This search varies the pressure for HfTiPb2O6 (P4/mmm) until its density comes within 0.02 g/cm³ of 9.37 g/cm³. Each run uses SevenNet-0 in SevenNet. Runs are possible only at 0, 3, 6 and 9 GPa.

The first run, at 0 GPa, gives 9.06 g/cm³. The value so far is too low. Since pressure raises the density, the next run uses 3 GPa. It gives 9.22 g/cm³.

A linear estimate places the target at about 5.8 GPa. Since 6 GPa is the nearest available setting, the next run uses it and gives 9.37 g/cm³. The result is close enough to the target of 9.37 g/cm³. The search stops here.